In this section, the biaxial strain in the (0001) plane was sought at which the density of WS2 (P6_3/mmc) reached 7.50 g/cm³ to within 0.03 g/cm³. The runs were made with PET-MAD-S 1.6+D3(BJ) in UPET. Calculations could be performed at -2.4, -1.2, 0, +1.2 and +2.4 %, and at these settings alone.

The value obtained in the first run, at 0 %, was 7.64 g/cm³. The value obtained so far was too high. Since stretching a crystal usually lowers its density, the next run used +1.2 %, which gave 7.49 g/cm³. The result was therefore close enough to the target of 7.50 g/cm³, and no further runs were made. Between the runs, a value of exactly 7.50 g/cm³ was estimated to lie at about +1.12 %.